For a set of 17 crystals that contain arsenic, the task is to find one with a volume per atom of 30.226 Å³, within 0.600 Å³. Candidates are calculated one by one with PBEsol in VASP.

The mean atomic mass is already known for each candidate and is listed in the table below.

| candidate | mean atomic mass (u) |
|---|---|
| Ga3As2P (P3m1) | 65 |
| Al4Sb3As (P-4m2) | 69 |
| PdAs (Cmc2_1) | 91 |
| Li6AsP (P4/mmm) | 18 |
| AlGa2InAs2N2 (Pmm2) | 57 |
| AlGa5SbAs5 (P3m1) | 73 |
| TaNbAs2 (Pm) | 106 |
| RbAu3AsI (P3m1) | 146 |
| ZrRhAs (half-Heusler) | 90 |
| YIn4As3N8 (P3m1) | 55 |
| Ga4AsP3 (P-4m2) | 56 |
| AuAsTe2 (P3m1) | 132 |
| AlBAsN (P3m1) | 32 |
| CdSnAs2 (R-3m) | 95 |
| Ga4Ag2As2Se3S (C2) | 76 |
| AlGaBAs3 (P3m1) | 55 |
| Al6SbAs4P (C222) | 51 |

The choice was guided by earlier results for crystals that contain arsenic, among which those with a higher mean atomic mass mostly also have a larger volume per atom.

The first calculation, for TaNbAs2, gives 19.620 Å³. The result is below the target, so we choose a crystal with a higher mean atomic mass, namely RbAu3AsI (146 u). It gives 31.391 Å³. A straight line through the last two results suggests a mean atomic mass near 142 u. Of those remaining, AuAsTe2 (132 u) is closest, and it gives 30.538 Å³. The result matches the target of 30.226 Å³ within the tolerance, so this crystal is the one sought.